Which of 12 films that contain arsenic comes to an electron affinity of 2.5 eV, within 0.1 eV? Calculations with PBEsol in GPAW, made one candidate at a time, answer this. For each candidate, the band gap was already available from earlier calculations. These values are as follows.

| candidate | crystal structure | film | band gap (eV) |
|---|---|---|---|
| Mg2AsI(11-20) | R3m | 8.8 Å | 1.35 |
| Al2SbAs(11-20) | P3m1 | 12.5 Å | 0.94 |
| Al5As4P(010) | Cm | 8.0 Å | 1.09 |
| Al3SbAs2(11-20) | P3m1 | 10.3 Å | 0.50 |
| Al4AsP3(010) | Cm | 7.8 Å | 1.22 |
| NaAsHF5(001) | – | 8 Å, H at the surface | 5.56 |
| In2BAs3(11-20) | P3m1 | 4.0 Å | 1.42 |
| Al2GaSb2As(100) | Imm2 | 8.5 Å | 0.80 |
| InAs(110) | – | 9 Å, As at the surface | 0.84 |
| YAsO4(110) | I4_1/amd | 5.0 Å | 3.57 |
| RuAs2(010) | Pnnm | 15.4 Å | 0.15 |
| AlBBiAs(11-20) | R3m | 7.9 Å | 0.43 |

For films that contain arsenic, earlier results indicate that the electron affinity is mostly smaller where the band gap is larger. I chose the candidates accordingly. A first calculation for Al5As4P(010) gave 4.4 eV. The value was too high. NaAsHF5(001) has a larger band gap (5.56 eV) and gave 2.6 eV. This crystal is the one that was sought, and the search ended after two runs.